# Finding a crystal with a chosen effective hole mass among crystals that contain sulfur

Question: which of 8 crystals that contain sulfur has an effective hole mass of 0.26 mₑ, within 0.01 mₑ? The effective hole mass is calculated one candidate at a time with vdW-DF-cx in VASP 6.6.1. Known band gaps of the candidates, from earlier calculations:

| candidate | structure | band gap (eV) |
|---|---|---|
| CdS | wurtzite | 1.092 |
| Na2Se2S | Cmc2_1 | 0.638 |
| ZnS | wurtzite | 2.154 |
| Al4TeSe2S | P3m1 | 0.588 |
| MgS | wurtzite | 3.433 |
| PbS | P6_3/mmc | 1.353 |
| Ga4TeSe2S | P3m1 | 0.541 |
| GaInS2 | P6_3mc | 1.059 |

The choice of candidates follows a trend seen earlier for crystals that contain sulfur. Those with a larger band gap mostly have a larger effective hole mass.

Starting with CdS: 0.32 mₑ.

Too high, so a crystal with a smaller band gap is next: Al4TeSe2S (band gap 0.588 eV). It gives 0.31 mₑ.

Too high. Ga4TeSe2S, whose band gap is 0.541 eV, is smaller in band gap and gives 0.26 mₑ.

The result is close enough to 0.26 mₑ, and the search ends with this crystal.